# Selection by minimum direct gap from crystals that contain selenium

This section searches 12 crystals that contain selenium for a minimum direct gap of 3.82 eV ± 0.08 eV. Calculations use PBE0@PBE in GPAW 26.7.0, one candidate at a time. The calculations use structures previously relaxed with PBEsol.

Known values of mean atomic mass for all candidates:

| candidate | mean atomic mass (u) |
|---|---|
| Ta2Pt3Se8 (Pbam) | 121.45 |
| Bi4SeS5 (P2_1/m) | 107.52 |
| Mg2Zn2SeS3 (P3m1) | 44.32 |
| Mg2SeS (P-4m2) | 39.91 |
| MgSiSe3 (R-3) | 57.86 |
| Mg3Hg3Se2S4 (Cm) | 80.07 |
| Zn3SeS2 (I-4m2) | 56.54 |
| Na2Se (antifluorite) | 41.65 |
| Ge2SnTe2Se (P3m1) | 99.69 |
| Rb2Se (antifluorite) | 83.30 |
| K2Sn2Se5 (C2/c) | 78.94 |
| In2Se3 (Imm2) | 93.31 |

For crystals that contain selenium, earlier results indicate that the minimum direct gap is mostly smaller where the mean atomic mass is higher. Candidates are selected accordingly.

First calculated: Ta2Pt3Se8, with a minimum direct gap of 1.93 eV. The value is too low. K2Sn2Se5, whose mean atomic mass is lower at 78.94 u, is calculated next and gives 2.50 eV. The result falls short of the target. The next choice, Mg2Zn2SeS3, has a lower mean atomic mass of 44.32 u and gives 3.78 eV. The crystal sought has been found, after three runs.